Target: an electron affinity of 5.019 eV, within 0.100 eV. The candidates are 15 films that contain aluminium. We run SCAN calculations in VASP 6.6.1, one crystal after another. Before these calculations, all structures had been relaxed with PBE.

We already have band gaps for all candidates from earlier calculations. They are listed below.

| candidate | crystal structure | film | band gap (eV) |
|---|---|---|---|
| AlGa3O6(100) | – | 12 Å, Al at the surface | 2.887 |
| AlInSbAs(11-20) | R3m | 6.6 Å | 0.491 |
| AlGa2As3(11-20) | P3m1 | 10.2 Å | 1.035 |
| AlGa2As2P(010) | Imm2 | 6.0 Å | 0.502 |
| Al2InSb3(11-20) | P3m1 | 9.0 Å | 0.966 |
| Al2Ga3Sb2As3(100) | I-4m2 | 4.2 Å | 1.149 |
| YAl3N4(100) | C2/m | 19.8 Å | 1.393 |
| Al2InAs3(010) | Imm2 | 6.2 Å | 0.408 |
| InAlSb2(11-20) | R3m | 9.1 Å | 0.976 |
| Al2SbAs(11-20) | R3m | 8.5 Å | 1.127 |
| AlB2N3(100) | I-4m2 | 8.2 Å | 1.867 |
| ScAlN2(11-20) | P3m1 | 10.0 Å | 2.558 |
| MgAlGaO4(11-20) | R3m | 7.9 Å | 2.836 |
| AlGa2AsPN(010) | – | 7 Å, As at the surface | 2.042 |
| Sc3AlN4(11-20) | R-3m | 7.8 Å | 0.574 |

We pick candidates using earlier results for films that contain aluminium. In that group, a larger band gap mostly means a smaller electron affinity. We start with AlGa3O6(100). The result is 4.211 eV. The value falls short. AlB2N3(100) has a smaller band gap, namely 1.867 eV. We calculate it and get 3.805 eV. The result for AlB2N3(100) does not follow the trend. The band gap is not the only thing that counts. Since the value is too low, we look for a smaller band gap. AlGa2As2P(010) has 0.502 eV. It gives 4.891 eV. Since the value is too low, we look for a smaller band gap. Al2InAs3(010) has 0.408 eV. It gives 4.981 eV. This crystal matches the target within the tolerance. The search is done.